## A crystal with a chosen work function from among films that contain aluminium

Using GPAW with PBE, we calculate the work function of 11 films that contain aluminium, one at a time, until one reaches 4.253 eV within 0.030 eV. Earlier calculations give the mean nearest-neighbour distance of each candidate, listed below.

| candidate | crystal structure | film | mean nearest-neighbour distance (Å) |
|---|---|---|---|
| Ti2Al3Ru5(110) | – | 11 Å, Ti at the surface | 2.583 |
| AlSb(100) | – | 14 Å, Sb at the surface | 2.809 |
| AlGa(10-10) | R-3m | 5.0 Å | 2.648 |
| BaAl2Pb2(100) | – | 9 Å, Pb at the surface | 2.915 |
| Al2In(10-10) | CdI2 type | 8.0 Å | 2.797 |
| TaAlCoRu(110) | P4mm | 4.4 Å | 2.485 |
| Al4CuRu(100) | I422 | 6.0 Å | 2.514 |
| Al2NiCu(110) | P4/mmm | 8.3 Å | 2.493 |
| Al5Ni(100) | C2/m | 6.7 Å | 2.674 |
| AlCuPt(010) | Ima2 | 13.1 Å | 2.432 |
| Al4CoRu(11-20) | R-3m | 4.1 Å | 2.370 |

Among films that contain aluminium, a larger mean nearest-neighbour distance has mostly gone with a smaller work function in earlier results. We use this to pick candidates.

1. The first result, for BaAl2Pb2(100), is 3.432 eV.
2. The result is below the target. Next is Al4CuRu(100), with a smaller mean nearest-neighbour distance of 2.514 Å, giving 4.269 eV.

That matches the target of 4.253 eV, so this is the crystal sought.